This search looks for the biaxial strain in the (100) plane that brings the volume per atom of HfAlTlBi2 (P-4m2) to 30.016 Å³ within 0.040 Å³. All runs use PBEsol in GPAW 26.7.0. Only the settings -2.4, -1.6, -0.8 and 0 % were available for the runs.

With the setting at 0 %, the first result is 30.874 Å³. The value so far is too high. Since stretching a crystal usually gives it more volume, the next setting is -1.6 %, which gives 30.281 Å³.

The last two runs, joined by a straight line, point to about -2.32 %. The run is made at -2.4 %, the nearest available setting, with a result of 29.999 Å³. Here the target of 30.016 Å³ is met within the tolerance, after three runs in total.